### A step-by-step screen of crystals of four elements for a wanted effective electron mass

In this example we have 15 crystals of four elements and want to find one whose effective electron mass is 0.584 mₑ, within 0.080 mₑ. The effective electron mass is calculated for one candidate at a time, using r2SCAN in GPAW 26.7.0.

Before we start, it helps to look at what earlier calculations tell us. The following table gives the band gap for each candidate.

| candidate | band gap (eV) |
|---|---|
| YScIn2N4 (P4mm) | 1.012 |
| Zn3Cd3TeS5 (P3m1) | 0.671 |
| MgZn8CdSe10 (P3m1) | 1.541 |
| ZnAlInO4 (Imma) | 2.771 |
| Mg3Zn3Te5S (P3m1) | 1.891 |
| CsZnAs3O6 (R3) | 3.466 |
| Ba3SrHf2O8 (Amm2) | 4.076 |
| KLaZr2O6 (Amm2) | 3.745 |
| LuScSi2O7 (C2) | 5.296 |
| MgCdB4H16 (Cmm2) | 5.077 |
| CaMg2CdTe4 (Cm) | 2.301 |
| Li2AsPS6 (Cm) | 1.746 |
| SrTiAl2O6 (I-42m) | 1.720 |
| Mg2ZnCdO4 (P4/mmm) | 0.828 |
| Cs8TeSeS2 (C2/m) | 2.195 |

Earlier work on crystals of four elements shows a trend that helps here, since a larger band gap tends to come with a larger effective electron mass. Following this trend, we can pick the next candidate more sensibly.

Our first choice is YScIn2N4. Its effective electron mass turns out to be 0.343 mₑ.

That falls short of the target, so we move to a larger band gap and calculate MgZn8CdSe10 (1.541 eV). The result is 0.138 mₑ.

The result for MgZn8CdSe10 has moved away from the target, against our rule of thumb, which shows that the band gap is not all that matters. We continue the search from here. Since the result is too low, the next candidate should have a larger band gap. CaMg2CdTe4, at 2.301 eV, gives 0.216 mₑ.

Since the result is too low, the next candidate should have a larger band gap. ZnAlInO4, at 2.771 eV, gives 0.283 mₑ.

From a linear estimate based on the last two results, the target lies at a band gap of about 4.882 eV. Among those left, MgCdB4H16 is nearest (5.077 eV) and gives 0.577 mₑ.

With this result we have found the crystal we were after, and no further calculations are needed. In total, the search for 0.584 mₑ took five runs.